Crystals of space group P3m1 that contain sulfur screened for a target minimum direct gap

Among 14 crystals of space group P3m1 that contain sulfur, which one has a minimum direct gap of 2.9 eV, within 0.1 eV? To answer this, we calculate the minimum direct gap with HSE06@PBE in GPAW, one candidate after another. Before these calculations, all structures were relaxed with r2SCAN.

For every candidate, the mean atomic mass is already known. The table lists it.

| candidate | mean atomic mass (u) |
|---|---|
| Mg3HgS4 | 50.2 |
| Mg2Zn2SeS3 | 44.3 |
| Mg3Hg3SeS5 | 76.2 |
| Zn2Pb2SeS3 | 90.0 |
| Cd5PbSe3S3 | 91.9 |
| Zn2Hg2SeS3 | 88.4 |
| CdPbS2 | 95.9 |
| Cd3Pb3SeS5 | 99.8 |
| Mg3Zn3SeS5 | 42.4 |
| Mg3Cd3SeS5 | 54.1 |
| ZnCdSeS | 72.2 |
| Zr2HfPb3S9 | 84.7 |
| Zn2Cd4Se5S | 83.9 |
| MgZn5Se3S3 | 57.0 |

The choice is guided by a trend. For crystals of space group P3m1 that contain sulfur, those with a higher mean atomic mass mostly show a smaller minimum direct gap.

We begin with Zn2Cd4Se5S. The result is 1.5 eV. The result lies below the target. We therefore turn to a crystal with a lower mean atomic mass: Mg3Zn3SeS5, at 42.4 u. Its value is 2.9 eV. The result matches the target of 2.9 eV. This crystal is the one sought.